At which shear strain between [11-20] and [1-100] does the mean nearest-neighbour distance of WMo3Se4S4 (P3m1) come to 2.450 Å, within 0.001 Å? We answer this with calculations using PBE+D3(BJ) in VASP 6.6.1. Only the settings 0, +1.8, +3.6 and +5.4 % were available for the calculations.

The first run, at 0 %, gives 2.456 Å.

Our first run used the outermost setting there is, and the value it gave is too high. That leaves just one side to explore, so we move on to +1.8 %, which yields 2.450 Å.

That is close enough to the target of 2.450 Å, and the search stops after two runs.